The task is to find the biaxial strain in the (111) plane that brings the minimum optical phonon frequency of Ge (diamond) to 335 cm⁻¹, within 1 cm⁻¹. Calculations with Tersoff in LAMMPS 22 Jul 2025 answer it. At present the workflow accepts just the settings -2, -1, +1 and +2 %.

We start at +1 % and get 321 cm⁻¹. Too low so far. To learn which way to go, we add a run at +2 %, which gives 312 cm⁻¹. By a linear estimate, the target lies at about -0.6 %. The run at -1 %, the nearest available setting, gives 332 cm⁻¹. The change goes the right way but does not reach the target yet. A run further on, at -2 %, gives 335 cm⁻¹. The result matches 335 cm⁻¹ within the tolerance, and the search stops after four runs.